At which strain along [100] under uniaxial stress does the volume per atom of AlB5P6 (Cm) come to 13.29 Å³, within 0.01 Å³? The following runs with PET-OMat-S in UPET settle this. Only the settings -1.6, -0.8, 0, +0.8 and +1.6 % can be used for runs.

The first run, at +0.8 %, gives 13.22 Å³. So far the result is too low, and stretching a crystal usually gives it more volume. The search therefore moves to +1.6 %, on the side that corrects this, and obtains 13.29 Å³. With that, the target is reached within the tolerance and the workflow stops.